This section describes a search over 12 crystals with the zinc-blende structure. The target is a bulk modulus of 45.4 GPa, with a tolerance of 4.0 GPa, and each bulk modulus is computed with PET-OMat-S in UPET, one candidate at a time. For each candidate, the volume per atom from earlier calculations is listed here.

| candidate | volume per atom (Å³) |
|---|---|
| InSb | 36.496 |
| BeSe | 17.369 |
| MgSe | 26.986 |
| GeSn | 29.994 |
| NiN | 10.054 |
| GePb | 33.533 |
| SnPb | 40.211 |
| ZrC | 16.515 |
| MgO | 12.288 |
| SiPb | 31.247 |
| CuCl | 19.720 |
| ZnO | 12.396 |

In crystals with the zinc-blende structure, as earlier results show, the bulk modulus mostly decreases as the volume per atom becomes larger. This served as our guide in the search.

Our first candidate, ZrC, gives a bulk modulus of 134.3 GPa.

To bring the value down, we take GePb, which has a larger volume per atom (33.533 Å³). This gives 32.4 GPa.

A linear estimate from the last two results gives a volume per atom of about 31.362 Å³. The closest remaining candidate is SiPb, at 31.247 Å³. It gives 40.0 GPa.

A straight-line estimate through the latest two results gives a volume per atom of about 29.623 Å³. Of the candidates not yet calculated, GeSn lies nearest, at 29.994 Å³, and yields 43.5 GPa.

This is within the tolerance of the target value, so this crystal is the one we wanted and no further candidates need to be checked.